At which thickness of a film with (111) faces does Pd (fcc) have a density of states near the Fermi level of 2.353 states/eV per atom? A deviation of up to 0.008 states/eV per atom is accepted. The search uses PBEsol calculations run in Quantum ESPRESSO. Calculations can be performed at 4.5, 8.9, 13.4 and 17.9 Å and at no other setting.

The first run is made at 17.9 Å. It gives 2.242 states/eV per atom. Step one took the extreme setting. The value came out too low. This leaves settings on a single side. 13.4 Å is chosen next. The result is 2.310 states/eV per atom.

The result moved toward the target but did not reach it. So the search continues to 8.9 Å. It gives 2.353 states/eV per atom. This lies within the tolerance. The search ends after three runs.